Share of Sr replaced by Ba as a control parameter for the Poisson's ratio of Sr2BrN (R-3m)

Calculations at the PBEsol level with VASP 6.6.1 were used to find the share of Sr replaced by Ba for which the Poisson's ratio of Sr2BrN (R-3m) equals 0.249 to within 0.003. Only the settings 0, 25, 50, 75 and 100 % could be sampled in the calculations.

At 25 %, a value of 0.270 was obtained. The value was too high. To establish the direction of the change, a further run was carried out at 50 %, which gave 0.283.

The result moved away from the target. A run at 0 %, on the other side, gave 0.251. The condition is fulfilled at 0 %, where 0.251 was found. In total, three runs were required.